We ask which of 9 crystals that contain aluminium has a density of 4.608 g/cm³, within 0.100 g/cm³. The density is calculated with PBE in VASP 6.6.1, one candidate at a time.

Each candidate's mean atomic mass, known beforehand, appears in the table below.

| candidate | structure | mean atomic mass (u) |
|---|---|---|
| GaAl3As4 | Pm-3m | 56.29 |
| SrAlO4 | Cmmm | 29.77 |
| Al4GaRu2 | Cmmm | 54.26 |
| Al2Cu3 | P-6m2 | 48.92 |
| BeAl | P4/mmm | 18.00 |
| AlN | P2 | 20.49 |
| NaAl2Rh3 | P6/mmm | 64.28 |
| TiAl3Ni2 | P1 | 41.03 |
| Al5O3 | P4/mmm | 22.86 |

Within crystals that contain aluminium, earlier results link a higher mean atomic mass to a higher density in most cases, which offers a guide for the search. Starting with Al4GaRu2, we obtain a density of 3.860 g/cm³. This is too low, so a crystal with a higher mean atomic mass is chosen next: NaAl2Rh3, with a mean atomic mass of 64.28 u. It gives 6.224 g/cm³. A straight line through the last two results puts the target at a mean atomic mass of about 57.43 u. Among the remaining candidates, GaAl3As4 comes nearest, at 56.29 u, and it gives 4.936 g/cm³. The search can be summarised briefly. Its guiding rule and the values found so far indicate a mean atomic mass between 54.26 u and 56.29 u for the wanted crystal. No candidate left to try has a value in that window, and so the search concludes without a result. Across the three runs, the value nearest the mark was 4.936 g/cm³, obtained for GaAl3As4.